Which of 16 crystals of space group P-62m has an elastic constant C33 of 121 GPa, within 5 GPa? To find out, we run PET-OMat-S calculations in UPET, one candidate per run.

From earlier calculations we already know the volume per atom of each candidate:

| candidate | volume per atom (Å³) |
|---|---|
| Fe6SiGe2 | 12.33 |
| HfTiSi | 17.28 |
| MnFeBi | 17.90 |
| Ti3Ni3SiGe2 | 13.67 |
| Zr6Sn2B | 20.92 |
| Ti3Pt3Si2Ge | 15.44 |
| VPdSi | 14.31 |
| Hf6Sn2B | 20.21 |
| LaMgGa | 25.67 |
| CaMgCdS3 | 23.12 |
| PdPtP | 14.97 |
| CrNiSb | 16.29 |
| Cs5AgSe3 | 48.10 |
| Pd3Pt3Si2Ge | 15.16 |
| TiTaSi | 15.81 |
| Ti6Sn2B | 17.01 |

We can lean on earlier results here. For crystals of space group P-62m, a larger volume per atom mostly comes with a lower elastic constant C33.

Our first calculation is for Pd3Pt3Si2Ge, which comes to 206 GPa.

That is too high, so a crystal with a larger volume per atom comes next: LaMgGa, with a volume per atom of 25.67 Å³. It gives 84 GPa.

From a straight line through the last two results, we'd want a volume per atom around 22.48 Å³. That points to CaMgCdS3 (23.12 Å³), with a result of 122 GPa.

So this is the crystal we were looking for.